For Al2GaN3 (I-4m2), at which biaxial strain in the (001) plane does the basal-plane lattice thermal conductivity at 300 K come to 156.78 W/(m K) within 1.00 W/(m K)? This is settled by PET-OMat-S+D3(BJ) calculations in UPET. We can run at -3, -2, -1 and 0 % and at no other settings.

At 0 % the calculation returns 141.45 W/(m K). Value too low on the first run, at the limit of the range. With only one side left to try, -1 % is the obvious next step. It returns 149.04 W/(m K).

The last two runs, joined by a straight line, point to roughly -2.0 %. Running at -2 %, the nearest available, gives 156.63 W/(m K). With 156.63 W/(m K) at -2 %, the target of 156.78 W/(m K) is met, and the search ends after three runs.

Summary of the runs, in chronological order:

```
strain (%)  basal-plane lattice thermal conductivity at 300 K (W/(m K))
0                                                                141.45
-1                                                               149.04
-2                                                               156.63
```